## Finding the thickness of a film with (001) faces that gives TiNiSi (Pnma) the wanted surface energy

At which thickness of a film with (001) faces does the surface energy of TiNiSi (Pnma) reach 2.89 J/m², within 0.02 J/m²? We answer this with PBEsol calculations in Quantum ESPRESSO 7.5. We can run the calculations only at 3.5, 7, 10.4 and 13.9 Å.

The first run, at 3.5 Å, gives 2.59 J/m².

We begin at the edge of the range and get a value that is too low. This leaves one direction open, so we continue with 7 Å and obtain 2.88 J/m².

That is within the tolerance, so no further runs are needed.